Finding the biaxial strain in the (10-10) plane for a target density in MgCo6Ge6 (P6/mmm)

The goal is the biaxial strain in the (10-10) plane at which MgCo6Ge6 (P6/mmm) has a density of 7.83 g/cm³, to within 0.01 g/cm³. Runs use SevenNet-l3i5 in SevenNet. Only the settings -0.5, 0, +0.5 and +1 % are available for runs.

We start at -0.5 % and obtain 7.91 g/cm³. The value so far is too high. Since stretching a crystal usually lowers its density, the next setting is +0.5 %, which gives 7.83 g/cm³. This is within the tolerance, so the search ends.